Adjusting the biaxial strain in the (0001) plane to reach a target mean nearest-neighbour distance in Mo2TeSeS2 (P3m1)

We look for the biaxial strain in the (0001) plane at which Mo2TeSeS2 (P3m1) has a mean nearest-neighbour distance of 2.497 Å. A result within 0.002 Å of this counts as a match. All runs use LDA in SIESTA. Only the following settings are open to us for calculations: -3, -1.5, 0, +1.5 and +3 %. Any answer must come from one of these.

To start, we run the calculation at 0 %. It gives 2.475 Å.

At this point the result is too low. Here a basic fact helps us: stretching a crystal usually moves its atoms apart. Following it, we choose +1.5 % for the next run and obtain 2.485 Å.

If we draw a straight line through the last two results, it meets the target at roughly +3.3 %. We take the closest available setting, +3 %, and get 2.496 Å.

Because this is within the tolerance, the search is finished after three runs.